Question: which of 10 crystals of three elements reaches a formation energy of -1.318 eV/atom, within 0.050 eV/atom? I answer it one calculation at a time, with LDA in CP2K 2026.2. The mean atomic mass is known in advance for all candidates:

\begin{tabular}{lr}
\hline
candidate & mean atomic mass (u) \\
\hline
ZnHgS2 (P6\_3mc) & 83 \\
Mg5ZnS6 (R3) & 32 \\
Fe2Te3Se (Pm) & 96 \\
Sb2TeSe2 (R3m) & 106 \\
In3Sb2P (Imm2) & 103 \\
CaGeO3 (R-3) & 32 \\
Bi2Te2Se (R3m) & 150 \\
ZrSiGe (F222) & 64 \\
Sn2TeSe (C2/m) & 111 \\
ZrTiC2 (C2/m) & 41 \\
\hline
\end{tabular}

For crystals of three elements, I know from earlier results that the formation energy is mostly higher when the mean atomic mass is higher. I pick candidates accordingly. I start with Fe2Te3Se. Its formation energy comes out at -0.191 eV/atom. That is above the target. Next is ZrTiC2, with a lower mean atomic mass of 41 u. Result: -0.862 eV/atom. The result is above the target, so the next pick has a lower mean atomic mass. That is Mg5ZnS6, with 32 u, and it gives -1.345 eV/atom. That matches -1.318 eV/atom, so the search ends here.